For MgPbSeS (P-6m2) I looked for the biaxial strain in the (0001) plane that gives a band gap of 1.057 eV, accepting a deviation of up to 0.010 eV. The calculations were done with HSE06@PBE in GPAW 26.7.0. The geometries come from an earlier relaxation with PBEsol. I can run the calculation at -0.8, 0, +0.8 and +1.6 % and at no other setting.

My first setting was 0 %, which gives 1.137 eV. This is above the target, but one run alone does not show the trend. The second run, at -0.8 %, gives 1.059 eV. That is within tolerance, so I stopped there.